The task is to find which of 13 crystals that contain germanium has a band gap of 3.40 eV, within 0.20 eV. We calculate the band gap one candidate at a time with PBE0@PBE in GPAW. Before these runs, PBE relaxes each crystal structure. Below, the table shows the mean atomic mass already available for all candidates.

| candidate | mean atomic mass (u) |
|---|---|
| Rb2GeS3 (C2/m) | 57 |
| Si3GeN4O2 (P1) | 24 |
| Mg3Si2Ge2SnN8 (P1) | 32 |
| NaGe (I4_1/acd) | 48 |
| Ta2Ge2O7 (Fd-3m) | 56 |
| ZrGeO4 (P4/nbm) | 38 |
| Lu2Ge2O5 (P-3m1) | 64 |
| Ge2BiSbTe5 (Cm) | 124 |
| NaLiSi2Ge2N6 (Cm) | 26 |
| Si5GeN8 (Pm) | 23 |
| Na4Zn2GeSnO8 (P-1) | 34 |
| Zn3Ga2GeO8 (Cm) | 38 |
| Zr2GeO6 (Immm) | 39 |

Earlier results for crystals that contain germanium show that a higher mean atomic mass mostly goes with a smaller band gap. This guides the choice of the next candidate.

We start with Lu2Ge2O5, which gives 2.24 eV.

The result falls short of the target. We move to a lower mean atomic mass and take Zr2GeO6 (39 u), which yields 2.88 eV.

To raise the value, we pick a crystal with a lower mean atomic mass, Mg3Si2Ge2SnN8 at 32 u. It gives 3.35 eV.

The result lies within the tolerance, so this is the crystal we look for, found after three runs.